Which of 15 crystals that contain oxygen has a minimum direct gap of 2.30 eV, within 0.10 eV? This was determined by calculating the minimum direct gap of one candidate at a time in VASP with PBE. For each candidate, formation energy is already known from earlier calculations and is listed here:

\begin{tabular}{lr}
\hline
candidate & formation energy (eV/atom) \\
\hline
HfGeO3 (cubic perovskite) & -2.19 \\
Zr3Hf2O10 (R-3m) & -3.42 \\
ScInO3 (Cm) & -2.48 \\
MgZnIn4O8 (F-43m) & -1.70 \\
Li2WSnO6 (R3) & -2.02 \\
RbAlSiO4 (P6\_3) & -2.79 \\
BaCaHf2O6 (Imm2) & -3.35 \\
Ba2LaTaO6 (R-3) & -3.10 \\
SnSiO4 (Pmmm) & -1.89 \\
PbTiO3 (Amm2) & -2.32 \\
SnPbO3 (I4/m) & -1.36 \\
YSc3O6 (R3) & -3.53 \\
KZr2BiO6 (Pmm2) & -2.62 \\
LaLuSc2O6 (I-42m) & -3.40 \\
SrLaInO4 (I4mm) & -2.50 \\
\hline
\end{tabular}

For crystals that contain oxygen, earlier results show that a higher formation energy mostly goes with a smaller minimum direct gap. This was used to guide the choice.

SnSiO4 was calculated first and gives 1.42 eV.

Too low a value is obtained, so the search moves to a lower formation energy. ScInO3, at -2.48 eV/atom, gives 2.34 eV.

The search therefore stops here, since this is the crystal that was sought.